## Finding the share of Pd replaced by Pt that gives Ni4Pd (R-3m) the lattice parameter c we want

You wanted to know at which share of Pd replaced by Pt Ni4Pd (R-3m) has a lattice parameter c of 10.430 Å, to within 0.003 Å. I ran PBE in the unnamed code at several settings to find out. For the setting itself, the options are limited to 0, 33.3, 66.7 and 100 %.

The run at 66.7 % came first, with 10.413 Å. The value was below the target, so I added a run at 100 % to see the direction. That gave 10.405 Å.

The step moved away from the target, so the next run was at 33.3 %, on the other side, giving 10.422 Å. Going by a straight line through the last two points, about 2 % should hit the target. The nearest setting, 0 %, gave 10.435 Å. Neither of the adjacent settings 0 % and 33.3 % gets within the tolerance, although 10.430 Å lies between what they give. The best of them is 0 %, with 10.435 Å. By linear interpolation the target would be reached at about 13 %, which is not one of the available settings.

The table that follows lists the same runs again, in the order in which they were made.

```
share replaced (%),c (Å)
66.7,10.413
100,10.405
33.3,10.422
0,10.435
```